Using SIESTA with AM05, we calculate the electron affinity of 12 films with (100) faces one by one until one comes to 2.801 eV, within 0.080 eV. Before these calculations, all structures were relaxed with a different method, PBE. Earlier calculations give the band gap of each candidate:

<table>
<tr><th>candidate</th><th>crystal structure</th><th>film</th><th>band gap (eV)</th></tr>
<tr><td>LiBeAs(100)</td><td>P4/nmm</td><td>5.6 Å</td><td>0.49</td></tr>
<tr><td>MgO(100)</td><td>P4_2/mnm</td><td>11.1 Å</td><td>2.97</td></tr>
<tr><td>In5AsN4(100)</td><td>Imm2</td><td>7.3 Å</td><td>0.54</td></tr>
<tr><td>Pb5SeS4(100)</td><td>Immm</td><td>4.3 Å</td><td>1.70</td></tr>
<tr><td>CdHg4Se5(100)</td><td>I-4m2</td><td>8.9 Å</td><td>0.91</td></tr>
<tr><td>Zn4HgTeSe4(100)</td><td>Imm2</td><td>6.3 Å</td><td>1.51</td></tr>
<tr><td>MgZnO2(100)</td><td>C2/m</td><td>19.3 Å</td><td>2.27</td></tr>
<tr><td>BaZrS3(100)</td><td>Pnma</td><td>10.8 Å</td><td>0.89</td></tr>
<tr><td>ZnSiO3(100)</td><td>C2/m</td><td>11.8 Å</td><td>1.30</td></tr>
<tr><td>Mg5TeSe3S(100)</td><td>Imm2</td><td>4.3 Å</td><td>2.80</td></tr>
<tr><td>CsVAs2Te7(100)</td><td>C2</td><td>5.3 Å</td><td>0.28</td></tr>
<tr><td>ZrO2(100)</td><td>I4_1/amd</td><td>10.1 Å</td><td>3.56</td></tr>
</table>

In earlier results for films with (100) faces, the band gap and the electron affinity mostly moved in opposite directions, with a larger band gap matching a smaller electron affinity. This informs which candidate comes next.

We begin with Zn4HgTeSe4(100), which gives 3.905 eV. This is too high, so the next candidate has a larger band gap: Mg5TeSe3S(100), with 2.80 eV. It gives 2.782 eV. This is within the tolerance, so this crystal is the one sought.